The task is to find the biaxial strain in the (0001) plane giving Li2VBiO6 (R3) a density of 5.42 g/cm³, to within 0.01 g/cm³. Runs are done with PET-OMAD-S in UPET. Only the settings -1, 0, +1 and +2 % are available for runs.

The first run, at -1 %, gives 5.71 g/cm³. So far the result is too high, and stretching a crystal usually lowers its density. The search therefore moves to +1 %, giving 5.53 g/cm³.

A straight line through the last two runs reaches the target at about +2.2 %. The nearest available setting, +2 %, gives 5.42 g/cm³. This is close enough to the target, and the search ends after three runs.

The table lists every run above in the order it was made.

| strain (%) | density (g/cm³) |
|---|---|
| -1 | 5.71 |
| 1 | 5.53 |
| 2 | 5.42 |